Ionisation energy among sheets that contain antimony

Which of 10 sheets that contain antimony has an ionisation energy of 5.31 eV, within 0.05 eV? Candidates are calculated one after another with HSEsol in VASP. Relaxed structures served as input, obtained beforehand with PBE+D3(BJ). Each candidate's band gap, taken from earlier calculations, is shown in the following table.

```
candidate          form  band gap (eV)
Bi3SbTe6       2 layers           0.75
Sb2Se3         2 layers           1.19
Sb2Te2O        2 layers           0.78
BiSb3Te6       2 layers           0.63
BiSbTe3        2 layers           0.70
BiSbS3         2 layers           1.34
BiSbSe2I2      2 layers           2.00
BiSbTeSe2      2 layers           0.83
Sb2Te3     single layer           1.22
Sb2TeSe2       3 layers           0.57
```

Among sheets that contain antimony, a larger band gap has mostly gone with a higher ionisation energy in earlier results, and the search uses this to choose. A first calculation, for BiSbSe2I2, yields 6.32 eV. Since the result exceeds the target, Sb2Se3 follows, its band gap being smaller at 1.19 eV. The result is 5.40 eV. Too high a value calls for a smaller band gap. The candidate BiSbTeSe2, with 0.83 eV, is calculated next and gives 5.66 eV. The rule of thumb fails for BiSbTeSe2, whose result moved away from the target. The search continues with this in mind, as band gap is not all that matters. With the result too high, Sb2TeSe2 is chosen for its smaller band gap of 0.57 eV. It returns 5.34 eV. The search ends here, since this crystal meets the target of 5.31 eV.